The question addressed here is at which pressure the lattice parameter a of ReMoS4 (P-6m2) comes to 3.1156 Å, allowing a deviation of 0.0010 Å. Calculations with PBE+D3(BJ), run in VASP, are used to answer it. Runs can be carried out at 0, 0.5, 1, 1.5 and 2 GPa and at no other settings.

At 1 GPa, the starting point, the calculation yields 3.1281 Å.

The value so far was too high, and since pressure usually shortens the lattice parameters, the search moved to 2 GPa, which gave 3.1157 Å. With this the search was complete, since the result is within the tolerance.